The aim is to find the pressure at which the volume per atom of ZrTa3Nb4N8 (P3m1) reaches 10.49 Å³, within 0.02 Å³. This is determined with PBE calculations in VASP 6.6.1. Runs are available at 0, 3, 6, 9 and 12 GPa and at no intermediate or further settings.

The first run, at 0 GPa, gives 10.88 Å³. The result so far is too high. Since pressure lowers the volume per atom, the next run used 6 GPa, which gave 10.68 Å³.

Drawing a straight line through the last two points puts the target near 11.7 GPa. The run at 12 GPa, the nearest available setting, gives 10.50 Å³. This meets the target within the tolerance. The search stops here, with three runs made in total.